AlCl3 (C2/m): effective electron mass against pressure

Goal: the pressure where AlCl3 (C2/m)'s effective electron mass comes to 0.887 mₑ, within 0.020 mₑ. Calculations are done with PBE+D3(BJ) in VASP. We can run the calculation at 0, 1, 2 and 4 GPa only.

At 0 GPa, the first run gives 1.077 mₑ. The first value was too high, and it came from an end setting. Only one direction is open. The next run uses 1 GPa and gives 0.954 mₑ. A linear estimate from the last two runs gives about 1.5 GPa. The closest setting we can use is 2 GPa. The result is 0.876 mₑ. This meets the target 0.887 mₑ. No further runs are needed.